Here I determine, with HSE06@PBE calculations in GPAW, the biaxial strain in the (001) plane at which Na4BrCl3 (Pm-3m) has a minimum direct gap of 5.85 eV within 0.01 eV. The crystal structures had been relaxed with PBEsol before these calculations. My calculations cover 0, +1.5, +3 and +4.5 % and nothing else.

I start at +1.5 %, which gives 6.03 eV. This is above the target, and one run does not show which way to move. A second run at +3 % gives 5.94 eV. From a straight line through the last two points, the target should lie at about +4.5 %. The closest setting I can use is +4.5 %, and it gives 5.85 eV. This falls within the tolerance, so I ended the search.

The following table gives every run from the steps above, listed in the order I ran them.

```
strain (%)  minimum direct gap (eV)
1.5                            6.03
3                              5.94
4.5                            5.85
```